## Matching a target band gap within a set of crystals that contain titanium

Here we search among 11 crystals that contain titanium for a crystal with a band gap of 0.674 eV, give or take 0.100 eV. Each candidate is calculated separately with optB88-vdW in SIESTA 5.4.2. For each candidate we also know the mean nearest-neighbour distance from previous calculations. These values are collected in the following table.

| candidate | mean nearest-neighbour distance (Å) |
|---|---|
| HfTiPb2S6 (Amm2) | 2.4430 |
| PbTiO3 (cubic perovskite) | 2.1444 |
| BaSrTi2O6 (I4mm) | 2.0992 |
| HfTi3Si8 (Amm2) | 2.5322 |
| TiAlNi2 (Heusler) | 2.5488 |
| TiZn2GeO6 (R3) | 1.9174 |
| Ti2Pd (I4/mmm) | 2.7437 |
| ZrTiS6 (Pm) | 2.3333 |
| Sr2TiSnO6 (I4/m) | 2.1111 |
| Ca3Ti2SnO9 (P4/mmm) | 2.1074 |
| HfTiO4 (I4_1/a) | 1.9073 |

To choose among the candidates, we rely on earlier results for crystals that contain titanium. In those, a larger mean nearest-neighbour distance has mostly been accompanied by a smaller band gap.

To get started, we calculate Ca3Ti2SnO9 and obtain 1.880 eV. Since the result is too high, the next candidate should have a larger mean nearest-neighbour distance. HfTiPb2S6, at 2.4430 Å, gives 0.671 eV. Since this result falls within the tolerance, we have found the crystal that matches 0.674 eV, after two runs.